To identify, among 8 crystals of two elements, a crystal with a band gap of 4.22 eV to within 0.10 eV, LDA calculations in ABINIT are carried out for one candidate after another. The crystal structures had previously been relaxed with r2SCAN+D3(BJ). The following table lists the known mean atomic mass of all candidates.

```
candidate  structure  mean atomic mass (u)
ZrCl4           P2/c                 46.60
HBr           Cmc2_1                 40.46
SnO           Pmn2_1                 67.35
HgI           I4/mmm                163.75
HfCl4           P2/c                 64.06
BaO           P4/nmm                 76.66
InS        rock salt                 73.44
SnS2       CdI2 type                 60.94
```

Earlier results for crystals of two elements show that those with a higher mean atomic mass mostly have a smaller band gap, and this guides the choice of candidate. Starting with HgI, one obtains a band gap of 1.31 eV. To raise the result, a candidate with a lower mean atomic mass is needed, and BaO (76.66 u) is calculated next, giving 3.40 eV. The two most recent results, taken as lying on a straight line, indicate a mean atomic mass of approximately 42.49 u. HBr, with 40.46 u, is closest to this and yields 4.24 eV. The target of 4.22 eV is matched to within the tolerance, and the search among the crystals stops here.